There are 13 indium-doped crystals to choose from. We want a change in volume per atom of 2.46 %, with a tolerance of 0.10 %. UPET 0.3.1 computes one candidate at a time with PET-OMAD-S. The table gives the distance to the site's neighbours for each candidate. These values come from earlier calculations.

\begin{tabular}{lrrr}
\hline
candidate & crystal structure & defect & mean distance to neighbours (Å) \\
\hline
Cu3Ge & P-6m2 & In-doped, cell of 36 atoms & 2.7079 \\
YCo2Ge2 & I4/mmm & In-doped, cell of 25 atoms & 2.5038 \\
Sr4LiMg & I422 & In-doped, cell of 24 atoms & 3.5228 \\
Al5CuW2 & P4/mmm & In-doped, cell of 32 atoms & 2.8007 \\
CaBe2Ge2 & P4/nmm & In-doped, cell of 30 atoms & 2.5180 \\
Si7SnC8 & F-43m & In-doped, cell of 32 atoms & 2.1548 \\
SnTe & I4/mmm & In-doped, +1\% biaxial strain in the (001) plane, cell of 32 atoms & 3.1444 \\
WSi2 & Immm & In-doped, −0.5\% biaxial strain in the (100) plane, cell of 27 atoms & 2.6740 \\
MgZnSe2 & R-3m & In-doped, cell of 28 atoms & 2.7462 \\
Si & I4\_1/amd & In-doped, cell of 48 atoms & 2.7473 \\
Ga2CdO4 & spinel & In-doped, cell of 28 atoms & 2.1688 \\
SnO2 & P4\_2/mnm & In-doped, cell of 24 atoms & 2.1379 \\
SiGe7 & R3 & In-doped, cell of 32 atoms & 2.6975 \\
\hline
\end{tabular}

For indium-doped crystals, distances to the site's neighbours and changes in volume per atom mostly move in opposite directions in earlier results. So a larger distance to the site's neighbours points to a smaller change in volume per atom. The choice follows this rule. The search begins with In-doped Si. It gives 1.59 %. The value falls short of the target. We pick a smaller distance to the site's neighbours. In-doped YCo2Ge2 has 2.5038 Å and yields 2.33 %. This is too low. So a crystal with a smaller distance to the site's neighbours comes next. That is In-doped Ga2CdO4, with a distance to the site's neighbours of 2.1688 Å. It gives 2.40 %. The result meets 2.46 %. So this crystal is the answer.